I looked for the shear strain between [100] and [010] at which Na2CoNiO4 (C2/m) has a mean nearest-neighbour distance of 2.013 Å, allowing 0.001 Å either way, and used PBEsol in VASP 6.6.1 for every run. The settings are limited to 0, +1.8, +3.6 and +5.4 %, so any run has to use one of them.

The first run, at +1.8 %, gave 2.008 Å. The value is too low, and one run alone does not show the direction. A second run at +5.4 % gave 1.989 Å.

This took the value further from the target. I went the other way, to 0 %, and got 2.013 Å. Since this lies within the tolerance, no further runs were needed. The search took three runs in total.